At which share of S replaced by Se does the mean nearest-neighbour distance of Al2CdS4 (spinel) come to 2.4162 Å, within 0.0070 Å? We settle this by calculations with LDA in VASP. Calculations are available only at the following settings: 0, 37.5, 62.5, 87.5 and 100 %.

At 100 %, the first run gives 2.5534 Å. Starting at the limit of the range, the first run gave too high a value. The remaining settings all lie on one side of it. Of these, 62.5 % comes next. Its run gives 2.4707 Å.

From a linear estimate based on the last two runs, the target should be reached near 38 %. The closest setting we can use is 37.5 %, and it yields 2.4480 Å. A straight line through the last two runs reaches the target at about 2 %. The nearest available setting is 0 %, which gives 2.4168 Å. This is close enough to 2.4162 Å to end the search, which took four runs in total.